Among 13 crystals of space group P-43m, a crystal is sought whose Young's modulus equals 88.41 GPa, within 5.00 GPa. Each candidate is calculated in turn with PET-OMat-S in UPET 0.3.1. Values of the volume per atom, taken from earlier calculations, are shown for every candidate in the table.

```
candidate    volume per atom (Å³)
Al4Sb3As                    28.47
Mn4FeRh7Si4                 13.07
Mg3Ag2S4                    22.71
Co4Mo4SiGe3                 14.82
Si3P4                       18.80
Sc3AlN4                     13.60
Ca4GeBr4                    36.25
YSc3Pt4Bi4                  23.84
Sc4Au4GeSn3                 22.45
SrLiAl3P4                   22.80
GaIn3P4                     24.96
Li4Ga4SiGe3                 17.73
Zr4Co4Bi3Sb                 19.83
```

For crystals of space group P-43m, earlier results indicate that the Young's modulus is mostly lower where the volume per atom is larger. This trend guides the choice.

1. As a starting point, Sc4Au4GeSn3 is calculated, giving a Young's modulus of 105.42 GPa.
2. Because the last result is too high, GaIn3P4 is chosen next for its larger volume per atom, 24.96 Å³. It yields 85.43 GPa.

With this value inside the tolerance, the search is complete after two runs.